## Search over pressure for a target band gap in Al4Sb2AsP (Pmm2)

The objective was a band gap of 0.615 eV (tolerance 0.005 eV) for Al4Sb2AsP (Pmm2), adjusted through the pressure. Runs were done in FLEUR with PBE. The geometries used were taken from prior relaxations with PBEsol. The available runs covered 0, 2, 4 and 8 GPa, and nothing in between or beyond.

Run one was done at 0 GPa and gave 0.657 eV. The search started from an end setting, where the value was found to be too high. This left settings on one side only. 2 GPa followed and yielded 0.643 eV. The last step went the right way but not far enough, so the next run was at 4 GPa. It gave 0.618 eV. The result met the target of 0.615 eV within the tolerance, so no further runs were made.